# Finding the strain along [001] under uniaxial stress that gives TiMo (Cmmm) a chosen Fermi velocity

Task: find the strain along [001] under uniaxial stress that brings the Fermi velocity of TiMo (Cmmm) to 4.41 ×10⁵ m/s. The result may deviate by 0.02 ×10⁵ m/s. We compute with PBE in FLEUR MaX-R8.1. All structures had been relaxed with LDA before this step. The available settings are 0, +1, +2 and +3 %. No others can be used.

At 0 %, the first run yields 4.80 ×10⁵ m/s. An extreme setting was tried first. The value there is too high. Only one direction is left open. Setting +2 % is run next. It yields 4.54 ×10⁵ m/s. From the last two runs, a straight line gives about +3.0 %. We take +3 %, the nearest setting. It returns 4.42 ×10⁵ m/s. That lies within the tolerance. The search took three runs.